Among 13 crystals of space group P3m1, the aim is one with an effective electron mass of 0.14 mₑ, within 0.03 mₑ. Candidates are calculated one after another with PBE in CP2K. Previous calculations provide the band gap for all candidates, as follows:

| candidate | band gap (eV) |
|---|---|
| BaSrMnSnO6 | 1.8 |
| MgZn2Ge3O6 | 0.5 |
| Zn2Cd2SeS3 | 1.1 |
| Cd4Te3Se | 0.3 |
| AlB2SbP2 | 0.5 |
| Zn6TeSe4S | 0.3 |
| CdPbTe2 | 0.8 |
| Al2InSb3 | 0.4 |
| Al3GaSb4 | 0.4 |
| Zn5PbSe3S3 | 0.7 |
| La2YAlO6 | 2.6 |
| Al3Sb2As | 0.3 |
| ZnGeO2 | 0.7 |

For crystals of space group P3m1, earlier results show a larger effective electron mass mostly in those with a larger band gap. The search follows this.

First candidate: La2YAlO6, giving 0.59 mₑ. Above the target. Zn2Cd2SeS3 has a smaller band gap, 1.1 eV, and gives 0.12 mₑ. This is the crystal in question. The search is finished after two runs.